Goal: among 9 crystals of space group I4/mmm, find one with a basal-plane product of resistivity and mean free path of 12.57 ×10⁻¹⁶ Ω m² within 0.30 ×10⁻¹⁶ Ω m². Each candidate is calculated in turn with PBEsol using VASP.

The volume per atom of each candidate is known from earlier calculations, as listed below.

```
candidate	volume per atom (Å³)
ZrHf2CN2	11.80
Zr2VN3	10.97
InAu3	17.89
NiCu2	10.96
Cu3Sn	13.82
TaAl2Ru	15.06
ZrCu2Si2	14.07
TaAu2	16.96
YNi2GeB2	12.89
```

Guiding the choice is a trend from earlier results for crystals of space group I4/mmm: those with a larger volume per atom mostly have a larger basal-plane product of resistivity and mean free path. Starting with Cu3Sn gives 9.00 ×10⁻¹⁶ Ω m². Too low. Turning to a larger volume per atom, the next candidate is TaAl2Ru (15.06 Å³), which gives 7.32 ×10⁻¹⁶ Ω m². Contrary to the rule of thumb, TaAl2Ru takes the result away from the target, showing that volume per atom is not the whole story. Searching continues. Since the result falls short of the target, TaAu2 follows, with a larger volume per atom of 16.96 Å³, and yields 12.37 ×10⁻¹⁶ Ω m². This is the crystal that was looked for. It meets 12.57 ×10⁻¹⁶ Ω m², and the search needed three runs.